Using PBEsol in VASP, I searched for the share of Na replaced by Li that gives Na2CrO4 (Cmcm) a band gap of 2.600 eV, within 0.020 eV. I could only run the calculations at 0, 25, 50, 75 and 100 %.

The run at 0 % comes first and gives 2.750 eV.

At the extreme setting used first, the computed value is too high. The remaining settings lie on a single side, and 50 % is taken next. It gives 2.599 eV.

It meets the target of 2.600 eV within the tolerance, so I made no further runs.